The task is to pick out, from 12 crystals that contain iron, one with a volume per atom of 8.6 Å³ within 0.4 Å³. The candidates are calculated singly with PBEsol in the unnamed code.

For guidance we have the mean atomic mass of all candidates, as follows:

| candidate | mean atomic mass (u) |
|---|---|
| FeRu5Sn6 (C2/m) | 106.1 |
| FeCo3Si2 (Cm) | 48.1 |
| Fe6CoNi2Pd2Pt (Cm) | 76.6 |
| Fe6SiGeB (P-6) | 49.6 |
| YFe2Si2 (I4/mmm) | 51.4 |
| FePdSnPb3 (C2) | 150.4 |
| DyFe2Si2 (I4/mmm) | 66.1 |
| Fe3Co3Ni2Pd (P31m) | 63.1 |
| ScFeBi2O6 (P4/mmm) | 61.5 |
| Fe3C2F (P-4m2) | 35.1 |
| Fe2CoPd2 (I4mm) | 76.7 |
| MnFe3Co4B4 (Amm2) | 41.8 |

For crystals that contain iron, past results suggest that a larger volume per atom usually comes with a higher mean atomic mass. We pick candidates with that in mind.

The search opens with Fe6SiGeB. Its volume per atom is 10.7 Å³. The value is too high, so we went for Fe3C2F, which has a lower mean atomic mass of 35.1 u. It gives 8.6 Å³. This crystal meets the target of 8.6 Å³, which completes the search.